### The biaxial strain in the (001) plane that gives BiSb (P2/c) a chosen strain normal to the plane

Task: find the biaxial strain in the (001) plane at which the strain normal to the plane of BiSb (P2/c) reaches -0.09 %, within 0.01 %. Calculations with PBEsol in VASP answer this. Runs are possible only at -1, -0.5, +0.5 and +1 %.

At -1 %, the first result is 0.08 %. So far the result is too high, and a crystal that is stretched in a plane usually gets thinner across it. That points to +0.5 %, which gives -0.05 %. By a linear estimate, the target lies near +0.96 %. The next run uses the nearest setting, +1 %, and returns -0.09 %. This lies within the tolerance. Done in three runs.

The table gives every run, in order of execution.

| strain (%) | normal strain (%) |
|---|---|
| -1 | 0.08 |
| 0.5 | -0.05 |
| 1 | -0.09 |